Selection from crystals that contain oxygen by bulk modulus

For 12 crystals that contain oxygen, the aim was to find one with a bulk modulus of 182.44 GPa, within 8.00 GPa. The bulk modulus was obtained one candidate at a time, with MACE-MPA-0+D3(BJ) in MACE 0.3.16.

The table below gives the formation energy for each candidate, as obtained in earlier calculations.

| candidate | structure | formation energy (eV/atom) |
|---|---|---|
| Al3InO6 | Cm | −2.62 |
| P8Se11O | P1 | −0.11 |
| Sr4MgZnB4O12 | C2/m | −2.90 |
| Cs3RbAs4O8 | Pm | −1.68 |
| LiInO2 | R-3m | −1.94 |
| Zn2AlGaIn2O8 | C2/m | −2.02 |
| ScNbSiGeO8 | I-4m2 | −2.75 |
| Ba2SrSn3O9 | Cmmm | −2.46 |
| CeHfO4 | P4/mmm | −3.66 |
| SiGeSn2O8 | Cmmm | −2.08 |
| NaLaTi2O6 | P4/mmm | −3.26 |
| Li4TaNb3O12 | R3 | −2.74 |

Earlier results for crystals that contain oxygen show that those with a higher formation energy mostly have a lower bulk modulus, and this was used to guide the choice of candidates. The first calculation was done for Sr4MgZnB4O12 and gave a bulk modulus of 107.96 GPa. Too low a result was obtained, and the next candidate, CeHfO4, was picked for its lower formation energy of −3.66 eV/atom. Its result is 221.53 GPa. A straight line through the last two results puts the target at a formation energy of about −3.40 eV/atom. Of the candidates left, NaLaTi2O6 comes nearest (−3.26 eV/atom), and it gave 196.08 GPa. Based on the runs so far and the rule that guided them, a formation energy between −3.26 eV/atom and −2.90 eV/atom would be required. None of the remaining candidates lies in that interval, so the search has been ended. NaLaTi2O6 came closest, at 196.08 GPa.